This section determines the biaxial strain in the (10-10) plane that brings the strain normal to the plane of Ba2TaBiO6 (R-3) to -2.47 % within 0.20 %. The calculations use r2SCAN in the unnamed plane-wave code. We can run the calculation only at -2, -1, +1 and +2 %.

The first run, at -2 %, gives 1.94 %. The value so far is too high. Since a crystal that is stretched in a plane usually gets thinner across it, the next run moves to +1 %, which gives -1.49 %. From a linear estimate through the last two points, the target lies at about +1.9 %. At +2 %, the closest available setting, the calculation gives -2.43 %. This lies within the tolerance, and the search ends after three runs.